## Screening of crystals of three elements by mean nearest-neighbour distance

This entry records a search among 12 crystals of three elements for one with a mean nearest-neighbour distance of 2.1738 Å, to within 0.0300 Å. Candidates are calculated one after another using PET-OMat-S in UPET 0.3.1.

The mean atomic mass is already known for every candidate and is listed below.

\begin{tabular}{lrr}
\hline
candidate & structure & mean atomic mass (u) \\
\hline
NbV3O10 & Amm2 & 28.98 \\
Nb5Cr4W & P4/mmm & 85.64 \\
LaMnCo & Imma & 84.26 \\
Ga2Ni3Sn2 & C2/m & 78.99 \\
Al6CoIr3 & P3m1 & 79.75 \\
Dy2Hf2O7 & Fd-3m & 72.18 \\
NiAg2Sn & Pmmn & 98.29 \\
Ba3WS6 & Fm-3m & 78.82 \\
NaNiO2 & C2/m & 28.42 \\
CuAg2Sn & P2\_1/m & 99.50 \\
YNbMo4 & F-43m & 94.27 \\
GaBP2 & P3m1 & 35.62 \\
\hline
\end{tabular}

Previous results for crystals of three elements point to a common tendency, namely that a higher mean atomic mass mostly accompanies a larger mean nearest-neighbour distance. This informs the choice.

1. The search began with GaBP2. Its mean nearest-neighbour distance came out as 2.0883 Å.
2. Too low. Following the rule of thumb, Dy2Hf2O7 was chosen next for its higher mean atomic mass of 72.18 u, and it gave 2.1279 Å.
3. As the value is too low, the search moved to a higher mean atomic mass, choosing Ba3WS6 (78.82 u). The calculation gave 2.7019 Å.

After three runs, no crystal meeting the condition has been found. The results and the search rule together place the mean atomic mass of the wanted crystal between 72.18 u and 78.82 u, a range that no remaining candidate occupies. Nearest to the target of 2.1738 Å was Dy2Hf2O7, with 2.1279 Å.